# Biaxial strain in the (001) plane required for a chosen density in SrSnO3 (P4/mbm)

Target: a density of 6.491 g/cm³ for SrSnO3 (P4/mbm), to within 0.009 g/cm³, by varying the biaxial strain in the (001) plane. Calculations were done with rigid-ion Morse in LAMMPS. The settings open to us are limited to -2.25, -1.5, -0.75 and 0 %.

The run at 0 % comes out at 6.310 g/cm³. So far the result is too low, and stretching a crystal usually lowers its density. That points to -0.75 %, which gives 6.372 g/cm³. Linearly, the target should lie near -2.19 %. The closest setting available is -2.25 %, and it gives 6.497 g/cm³. That is within the tolerance of the target, so the search stops here.